# Search over pressure for a target lattice parameter a in Ba2NbSbTe6 (P-3m1)

We look for the pressure that gives Ba2NbSbTe6 (P-3m1) a lattice parameter a of 7.500 Å, to within 0.007 Å, using PBEsol in GPAW. The setup allows runs at 0, 1, 2 and 3 GPa and at no other settings.

We start at 3 GPa and get 7.406 Å. We know that pressure usually shortens the lattice parameters. With the value too low, the next setting is 2 GPa, and it returns 7.451 Å. A straight line through the last two runs reaches the target at about 0.9 GPa. The nearest available setting is 1 GPa, and it gives 7.497 Å. This meets the target of 7.500 Å, so no further runs are needed.